The search here runs through 10 crystals of 5 elements, looking for a band gap of 0.677 eV within 0.100 eV. Each candidate is calculated in turn with PBEsol, using VASP.

For every candidate, the formation energy is known from previous calculations:

```
candidate      structure  formation energy (eV/atom)
MnCo2Ni4PtB8          Cm                       -0.33
Al3Ga2In3PN7          Cm                       -0.54
CsRbSnIBr5          Imm2                       -1.33
AlGa2BP2N2            Pm                       -0.41
Mg4GaInAg2S8        Amm2                       -0.94
Al3GaBi2SbP           Cm                       -0.07
Zn4Si2GeSnO12         R3                       -1.91
Zn2SnPbSb2As2         P1                        0.02
KSrGeO3F           P-6m2                       -2.22
Ba3Al3SiGe2H3         R3                       -0.55
```

Among crystals of 5 elements, a higher formation energy has mostly gone together with a smaller band gap in earlier results, and that pattern guides the search.

To begin, Zn4Si2GeSnO12 is calculated. Its band gap is 2.612 eV.

Above the target, then. Next in line is Ba3Al3SiGe2H3, chosen for its higher formation energy of -0.55 eV/atom, and it gives 0.646 eV.

This crystal fits, and the search ends here.